At which pressure does Ni3PtSi3Ge (Pm) have a lattice parameter b of 3.406 Å? A deviation of up to 0.003 Å is accepted. The search uses PBEsol calculations run in VASP. Calculations can be performed at 0, 3, 6 and 9 GPa and at no other setting.

A first run at 9 GPa gives 3.398 Å. The current value is too low. It is known that pressure usually shortens the lattice parameters. The next setting is chosen on that basis. The run uses 6 GPa. It gives 3.412 Å. The settings 6 GPa and 9 GPa are neighbours in the range. The target of 3.406 Å lies between their results. Neither result is within the tolerance. The closer one is 6 GPa, with 3.412 Å. A straight line between the two results reaches the target at about 7.3 GPa.